The question here is which of 8 crystals that contain titanium has a band gap of 4.21 eV, to within 0.07 eV. I calculated the band gap of the candidates one after another with PBEsol0, using PySCF 2.15.1. Before these calculations, I had relaxed all structures with PBEsol. I list below the mean atomic mass of each candidate, which is known in advance.

```
candidate         structure  mean atomic mass (u)
TiSiO4                F-43m                    23
BaTiO3     cubic perovskite                    47
SrTiO3     cubic perovskite                    37
TiO2               I4_1/amd                    27
PbTiO3     cubic perovskite                    61
TiPtSn         half-Heusler                   121
TiPtSi         half-Heusler                    90
TiPtGe         half-Heusler                   105
```

Among crystals that contain titanium, a higher mean atomic mass has in earlier calculations mostly gone together with a smaller band gap, and I relied on this to choose the next candidate. I started the search with SrTiO3, whose band gap came out as 3.94 eV. The result lies below the target, which calls for a lower mean atomic mass. I took TiO2, at 27 u, and its calculation gave 4.25 eV. The crystal thus meets the criterion, and the search was complete after two runs.